Picking from crystals of four elements by maximum zone-centre phonon frequency without LO shift

Search among 13 crystals of four elements for a maximum zone-centre phonon frequency without LO shift of 719.65 cm⁻¹, tolerance 10.00 cm⁻¹. Each candidate run separately with PBEsol in the unnamed plane-wave code. Known from earlier runs: the bulk modulus of each candidate. See the table.

| candidate | structure | bulk modulus (GPa) |
|---|---|---|
| TiAlWC | P6_3mc | 187.7 |
| Mg2ZnCdSe4 | P3m1 | 51.6 |
| HfTiPC | P4/mmm | 180.2 |
| AlNiCuIr | Pmmm | 219.6 |
| Zr2Mo2CN | I-4m2 | 183.9 |
| Ga2InAsP2 | Imm2 | 73.0 |
| TiW2CN2 | Cm | 372.1 |
| Y3Sc4GaN8 | Pmmm | 190.8 |
| Zr3HfAl2C2 | P3m1 | 134.6 |
| HfNb2WN4 | P-6m2 | 333.7 |
| Ba2ScSbO6 | P4/mmm | 142.4 |
| Sr2ZnBiP | P2_1/m | 34.4 |
| ZrHf2TiN4 | P4mm | 276.4 |

For crystals of four elements, a higher bulk modulus mostly goes with a higher maximum zone-centre phonon frequency without LO shift. That is from earlier results. We use it to pick the next candidate.

Began with Ba2ScSbO6, which gives 703.92 cm⁻¹.

Under target, so higher bulk modulus next. Candidate Zr2Mo2CN, bulk modulus 183.9 GPa. Result: 674.61 cm⁻¹.

Result for Zr2Mo2CN went the wrong way. Bulk modulus alone does not decide it. Continuing. Under target, so higher bulk modulus next. Candidate AlNiCuIr, bulk modulus 219.6 GPa. Result: 373.20 cm⁻¹.

AlNiCuIr does not follow the rule. Other factors besides bulk modulus matter. Going on. Under target, so higher bulk modulus next. Candidate TiW2CN2, bulk modulus 372.1 GPa. Result: 719.47 cm⁻¹.

So this crystal meets the target of 719.65 cm⁻¹. Search finished after four runs.